# Finding the pressure that gives In2SbP (R3m) a chosen change in volume per atom

For In2SbP (R3m), a change in volume per atom of -1.898 % is targeted, with a tolerance of 0.200 %. The pressure is varied, and each setting is calculated with PBEsol in GPAW. Each calculation must use one of the settings 1, 2, 3 and 4 GPa. Settings outside this list are not available.

The first run, at 4 GPa, gives -6.307 %.
The first run was made at an extreme setting. Its result was too low. This left only the settings on one side as candidates. The next choice was 3 GPa, which gave -4.938 %.
Drawing a straight line through the last two points places the target near 0.8 GPa. At 1 GPa, the nearest setting, the result is -1.792 %.
The result meets the target of -1.898 % within the tolerance. No further run is needed, and the search ends after three runs.